This search finds the biaxial strain in the (001) plane that brings the density of Co3NiSi8 (Cmmm) to 5.16 g/cm³, with a tolerance of 0.01 g/cm³. All runs were done with r2SCAN in VASP 6.6.1. Keep in mind that the calculations are available at -2.4, -1.6, -0.8 and 0 % and at no other settings.

At 0 %, the result is 5.07 g/cm³. The current value is too low, and stretching a crystal usually lowers its density. This points to -0.8 % as the next setting. The run gives 5.12 g/cm³. A straight line through the last two runs reaches the target at about -1.44 %. The nearest available setting is -1.6 %, which gives 5.17 g/cm³. This run, at -1.6 %, gives 5.17 g/cm³ and meets the target. We stop here after three runs.